### Finding the pressure that gives Y2CdSe4 (spinel) a chosen volume per atom

The question is which pressure brings the volume per atom of Y2CdSe4 (spinel) to 26.211 Å³, within 0.040 Å³. Calculations with LDA in GPAW 26.7.0 answer it. The set of possible settings is limited to 0, 0.5, 1, 1.5 and 2 GPa.

Run one is at 0 GPa. It gives 27.009 Å³. So far the result is too high. Since pressure lowers the volume per atom, the next setting is 0.5 GPa. It gave 26.814 Å³. Fitting a straight line to the last two points puts the target at about 2.05 GPa. The run at 2 GPa, the nearest option, gives 26.233 Å³. This matches the target within the tolerance. The search ends here.